**The maximum zone-centre vibration frequency of Ge2BiSbTe5 (Cm) as a function of share of Te replaced by Se, with a search for a target value**

The question is which share of Te replaced by Se brings the maximum zone-centre vibration frequency of Ge2BiSbTe5 (Cm) to 159.0 cm⁻¹ within 1.0 cm⁻¹. I calculate this with MACE-MPA-0 in MACE. The available settings are 20, 60, 80 and 100 %, and I have no runs between them.

At 60 %, the first result is 178.7 cm⁻¹.

The result lies above the target, but the direction is not yet clear from one run, so I try 20 %. That gives 158.4 cm⁻¹. The target is met at 20 %, with 158.4 cm⁻¹, after two runs.